Which of 13 crystals of space group P4/mmm had an elastic constant C33 of 160.9 GPa, within 9.0 GPa? To find out, we calculated the elastic constant C33 of one candidate at a time, using PBE in CP2K.

Before starting, we collected the volume per atom of every candidate from earlier calculations, as shown in the following table.

| candidate | volume per atom (Å³) |
|---|---|
| Al2CuIr | 13.6 |
| GeSnSeS | 24.5 |
| Al2CuRu | 13.5 |
| Sr2NbSbO6 | 15.0 |
| In2ICl | 39.7 |
| HfNbPb2O6 | 13.9 |
| Al2NiRu | 12.9 |
| NiW | 13.4 |
| YScN2 | 13.3 |
| HfGeN2 | 11.9 |
| NbAl | 16.8 |
| KNaTa2O6 | 12.6 |
| TiNbRu2 | 15.4 |

We used a trend seen in earlier results for crystals of space group P4/mmm: those with a larger volume per atom mostly had a lower elastic constant C33. This guided which candidate we picked.

The search started with YScN2. The calculation gave 345.3 GPa. We were above the target. Following the rule of thumb, we tried GeSnSeS, whose volume per atom of 24.5 Å³ is larger. The result was 143.1 GPa. This was too low, so next we chose a crystal with a smaller volume per atom: NbAl, whose volume per atom is 16.8 Å³. It gave 210.4 GPa. After three runs, the search ended without finding the crystal. The results, together with the rule we followed, put its volume per atom between 16.8 Å³ and 24.5 Å³. None of the remaining candidates lay in that window. The nearest value we obtained was 143.1 GPa, for GeSnSeS.